The task is to identify, among 13 crystals that contain arsenic, one with a band gap of 0.515 eV within 0.060 eV. Calculations with r2SCAN+D3(BJ) in GPAW are carried out for one candidate at a time. Before the present calculations, r2SCAN had been used to relax the crystal structures. The search can draw on the mean atomic mass, which is known for each candidate and listed below.

```
candidate      structure  mean atomic mass (u)
Ga3Sb2As            P3m1                    88
LiAsSe2             C2/m                    60
LiAsSe2           P4/mmm                    60
Ga5As3P2            Imm2                    64
AlInAs2            P-3m1                    73
AlGa2In2As3P2         Cm                    68
Al2InAsP2             Cm                    51
Ga3AsP2               Cm                    58
Ga2BiAs            P-4m2                   106
GaAl3As4            Amm2                    56
In4Sb2AsP             Pm                   101
AlAs           NiAs type                    51
In2AsP             P-4m2                    84
```

Within crystals that contain arsenic, earlier results suggest that the band gap is mostly smaller where the mean atomic mass is higher. The candidates are chosen with this in mind.

The first candidate is Ga3AsP2, whose band gap comes out as 1.499 eV. Since the value exceeds the target, the next candidate was chosen with a higher mean atomic mass. This is In2AsP, at 84 u, and the result was 0.511 eV. This crystal is therefore the one sought, and the search is concluded after two runs.